To find a crystal among 10 crystals of four elements whose minimum direct gap is 1.64 eV, within 0.06 eV, we run rev-vdW-DF2 calculations in Quantum ESPRESSO for one candidate at a time. The mean atomic mass of each candidate is already known and is listed below.

| candidate | structure | mean atomic mass (u) |
|---|---|---|
| Sn2SbS2I3 | Cmcm | 100.50 |
| SiAs2TeO8 | Pm | 36.13 |
| WMoSeS3 | P3m1 | 75.82 |
| Ge8Te4Se3S | Pm | 85.03 |
| Mg2CdGeO4 | Cm | 37.21 |
| GeSn2Se3S3 | Cm | 71.46 |
| YGa2BN4 | P3m1 | 36.90 |
| ScGe2BiTe5 | P3m1 | 115.24 |
| ZnSnTeSe | P-6m2 | 97.67 |
| AlB3AsN3 | Imm2 | 22.04 |

Earlier results help here. Among crystals of four elements, those whose mean atomic mass is higher mostly have a minimum direct gap that is smaller, and this guides the choice.

The search opens with AlB3AsN3, whose minimum direct gap is 2.09 eV. Since the result is too high, we move to Mg2CdGeO4, whose mean atomic mass of 37.21 u is higher. Its result is 1.17 eV. A linear estimate from the last two results suggests a mean atomic mass near 29.46 u. The closest remaining candidate is SiAs2TeO8, at 36.13 u, which yields 1.97 eV. The result is too high. Following the rule of thumb, we pick YGa2BN4, which has a higher mean atomic mass of 36.90 u, and obtain 1.65 eV. It matches the target of 1.64 eV, and the search stops with this crystal.